Screening sheets that contain sulfur for a given electron affinity

The search looks among 8 sheets that contain sulfur for one with an electron affinity of 5.32 eV, within 0.05 eV. Each candidate is calculated in turn with SCAN in VASP. Before the calculations, all structures were relaxed with r2SCAN+D3(BJ). For each candidate, the band gap was calculated earlier. These values appear below.

```
candidate,form,band gap (eV)
HfPt2S6,single layer,1.9
In2SeS,2 layers,1.6
Sb2S2O,single layer,2.2
Bi2S3,"turned 180°, S over Bi",1.1
Bi2Sb2Te5S,2 layers,0.5
WS2,single layer,1.9
W2MoS6,single layer,1.8
Zr2PtSnS8,single layer,1.3
```

The search was guided by earlier results for sheets that contain sulfur. In these, the electron affinity is mostly smaller where the band gap is larger. The first calculation, for WS2, gives 4.00 eV. The value is too low. The search moves to a smaller band gap. Bi2S3, with 1.1 eV, gives 5.29 eV. This crystal is the one sought. The search needed two runs in total.